Task: find the biaxial strain in the (0001) plane at which the volume per atom of Si3Sn (R3m) reached 23.70 Å³, within 0.08 Å³. Calculations were run with LDA in VASP. Runs were possible only at 0, +1.5, +3 and +4.5 %.

The series began at +4.5 %, with a result of 24.75 Å³.

Since the value was too high and stretching a crystal usually gives it more volume, the setting was moved to +3 %. That run gave 24.20 Å³.

From a straight line through the last two points, the target lay at about +1.6 %. At +1.5 %, the nearest available setting, the result was 23.65 Å³.

With 23.65 Å³ at +1.5 %, the target was met. Search complete after three runs.

Runs, in the order made:

```
strain (%)  volume per atom (Å³)
4.5                        24.75
3                          24.20
1.5                        23.65
```